Here the band gap of Hf5SiN8 (R-3m) should come out at 0.892 eV, within 0.007 eV. The unknown is the pressure. We search for it with PBEsol runs in GPAW 26.7.0. The available settings are 0, 5, 10 and 15 GPa. No others can be run.

At 10 GPa, the starting point, the value is 0.846 eV. That is too low. A second point is needed to see the trend. At 0 GPa the value is 0.941 eV.

A linear estimate from the last two points puts the target near 5.2 GPa. We run at 5 GPa, the closest setting on offer, and get 0.892 eV. This meets the target of 0.892 eV. We stop here.